**Searching crystals that contain vanadium for a target shear modulus**

Among 13 crystals that contain vanadium, we looked for a shear modulus of 170.38 GPa, within 7.00 GPa. The shear modulus was computed with PET-OMAD-S in UPET for one candidate at a time.

For each candidate, the formation energy is known from earlier calculations, as shown in the following table.

```json
[
  {"candidate": "TaV3 (Fm-3m)", "formation energy (eV/atom)": 0.040},
  {"candidate": "Ti3VSi4 (Pm)", "formation energy (eV/atom)": -0.759},
  {"candidate": "TaV3C4 (Cmmm)", "formation energy (eV/atom)": -0.540},
  {"candidate": "VMoSi4 (C2/m)", "formation energy (eV/atom)": -0.575},
  {"candidate": "ZrTaV4 (I2_12_12_1)", "formation energy (eV/atom)": -0.013},
  {"candidate": "VMo4 (Fmmm)", "formation energy (eV/atom)": -0.052},
  {"candidate": "Ta3V (Fm-3m)", "formation energy (eV/atom)": 0.044},
  {"candidate": "VSi2 (I4/mmm)", "formation energy (eV/atom)": -0.537},
  {"candidate": "Li2VCuS4 (P-42m)", "formation energy (eV/atom)": -0.948},
  {"candidate": "Ta3NbV2N6 (P321)", "formation energy (eV/atom)": -1.238},
  {"candidate": "V2WP3 (P-62c)", "formation energy (eV/atom)": -0.828},
  {"candidate": "Ti2VPd3Ge3 (Amm2)", "formation energy (eV/atom)": -0.617},
  {"candidate": "NbVN2 (P-62m)", "formation energy (eV/atom)": -1.328}
]
```

We guided the choice by a trend seen in earlier results for crystals that contain vanadium. Those with a higher formation energy mostly show a lower shear modulus. We began with VMoSi4, which gives 148.51 GPa. To raise the result, we chose Ti3VSi4, whose formation energy is lower (-0.759 eV/atom). This gives 99.62 GPa. The result for Ti3VSi4 runs against the expected trend. So the formation energy does not fully determine the outcome. To raise the result, we chose NbVN2, whose formation energy is lower (-1.328 eV/atom). This gives 202.32 GPa. The linear estimate for the formation energy is -1.151 eV/atom. Among those left, Ta3NbV2N6 is closest, at -1.238 eV/atom. Its value is 166.71 GPa. This crystal meets the target of 170.38 GPa, and the search ends.